Searching crystals of three elements for a crystal with a target maximum zone-centre phonon frequency without LO shift

I wanted to find which of 12 crystals of three elements has a maximum zone-centre phonon frequency without LO shift of 917.3 cm⁻¹, within 20.0 cm⁻¹, calculating the maximum zone-centre phonon frequency without LO shift for one candidate at a time with PET-OMAD-S in UPET 0.3.1. For each candidate, the bulk modulus from earlier calculations is as follows.

| candidate | bulk modulus (GPa) |
|---|---|
| CaTiO3 (cubic perovskite) | 183 |
| Al4InSb5 (R3m) | 49 |
| Ga2PN (P-4m2) | 114 |
| La6MgGa (P4/mmm) | 35 |
| ScVB2 (Pmn2_1) | 176 |
| TiSi3O8 (Pmmm) | 268 |
| Ba2SnO4 (I4/mmm) | 104 |
| LuInCu2 (Heusler) | 95 |
| SiGe3S8 (R-3m) | 61 |
| Hf5Al2C3 (R-3m) | 139 |
| GaSbAs2 (Pm) | 27 |
| GePb2C2 (R3m) | 70 |

For crystals of three elements, earlier results show that a higher bulk modulus mostly goes with a higher maximum zone-centre phonon frequency without LO shift, and I choose the next candidate on that basis.

I started with SiGe3S8 and obtained 435.5 cm⁻¹. The result is below the target. Next came CaTiO3, with a higher bulk modulus of 183 GPa, which gave 574.2 cm⁻¹. To bring the value up, I picked TiSi3O8, with a higher bulk modulus (268 GPa), and got 908.0 cm⁻¹. With this result inside the tolerance, I have found the crystal, after three runs.